Here the aim was a volume per atom of 15.8 Å³, within 0.5 Å³, among 13 crystals of four elements. Each candidate was calculated in turn at the PET-OMat-S level in UPET. Each candidate's mean atomic mass, known in advance, appears in the table below.

```
candidate     structure  mean atomic mass (u)
Sr2CrReO6         Fm-3m                    51
HfTi2Mo3N6         P3m1                    54
GaBSbAs            Pmm2                    69
Fe2RuBiO6            R3                    52
YAlInN3            P3m1                    45
Mn2SbAsO6           R3m                    40
ZrHfTi4N6          C2/m                    45
Al5Ni2IrRu         Pmm2                    61
Hf3Ti2CrN6           Pm                    64
TiNbPb2O6        P4/mmm                    65
MgZnHg2S4          P3m1                    77
HfNbMo2C2          P3m1                    81
Ge2Sb2Te3Se2         Cm                   103
```

For crystals of four elements, earlier results indicate that the volume per atom is mostly larger where the mean atomic mass is higher. This served as a guide in the search.

Starting with ZrHfTi4N6, we obtain a volume per atom of 10.5 Å³. Next, Al5Ni2IrRu was chosen for its higher mean atomic mass of 61 u, since the previous value was too low. It yields 16.0 Å³. Since its value matches the target of 15.8 Å³ within the tolerance, this crystal is the one that was looked for.